Goal: among 16 crystals of two elements, one with a linear thermal expansion coefficient at 300 K of 14 ×10⁻⁶/K, within 1 ×10⁻⁶/K. The linear thermal expansion coefficient at 300 K is calculated per candidate with PBEsol in VASP 6.6.1.

The table below lists the bulk modulus of each candidate from earlier calculations.

```
candidate	structure	bulk modulus (GPa)
LuPd3	Cu3Au type	158
CaF2	Pnma	80
Al2Ni	P-3m1	121
PtRh	P4/mmm	294
NbMo2	I4/mmm	249
ZrO2	P2_1/c	179
LuPt3	Cu3Au type	211
AgRh3	Cu3Au type	236
Rb2Se	antifluorite	15
Al2Ru	I4/mmm	179
BaSi2	P4_332	58
Ni3Sn	Cu3Au type	189
CsF	rock salt	26
CdAg	CsCl type	98
Mg2Ge	P4/nmm	53
Mg2Sn	P6_3/mmc	47
```

For crystals of two elements, earlier results link a higher bulk modulus to a smaller linear thermal expansion coefficient at 300 K in most cases. The choice of candidates follows this rule.

Starting with CdAg, we get 22 ×10⁻⁶/K. The result exceeds the target. We pick a crystal with a higher bulk modulus, Al2Ru at 179 GPa, and obtain 8 ×10⁻⁶/K. The last two results, joined by a straight line, point to a bulk modulus near 144 GPa. Running LuPd3, whose bulk modulus of 158 GPa is the nearest among those left, gives 11 ×10⁻⁶/K. Drawing a straight line through the last two results gives a bulk modulus of about 137 GPa for the target. Next, then, is Al2Ni (121 GPa), with 14 ×10⁻⁶/K. The search ends with this crystal, which meets the target after four runs.